Using UPET 0.3.1 at the PET-OMAD-S+D3(BJ) level, we searched for the strain along [100] under uniaxial stress giving SbO2 (C2/c) a volume per atom of 12.438 Å³, within 0.020 Å³. Only -3, -1.5, 0, +1.5 and +3 % can be used as settings for the runs.

We started at 0 %, which gives 12.399 Å³.

So far the result is too low, and stretching a crystal usually gives it more volume. That points to +1.5 %, which gives 12.507 Å³.

The target of 12.438 Å³ is bracketed by 0 % and +1.5 %, which sit next to each other among the settings. Neither result is within the tolerance. 0 % is the nearer, at 12.399 Å³, and a straight line between the two reaches the target at about +0.5 %.